# Finding the biaxial strain in the (0001) plane that gives Ge (P6_3/mmc) a target density

For Ge (P6_3/mmc), I want the biaxial strain in the (0001) plane that puts the density at 5.207 g/cm³, within 0.020 g/cm³. The runs use PBEsol in the unnamed code. Only the settings 0, +1.5, +3 and +4.5 % can be calculated here.

I start at +1.5 %, which gives 5.155 g/cm³. So far the result is too low, and stretching a crystal usually lowers its density. I therefore tried 0 % next and got 5.279 g/cm³. Between 0 % and +1.5 % there is no further setting to try, and the target of 5.207 g/cm³ lies between their results. Neither result is within the tolerance, so I report the closer one, +1.5 %, with 5.155 g/cm³. Linear interpolation suggests the target would be reached at about +0.9 %.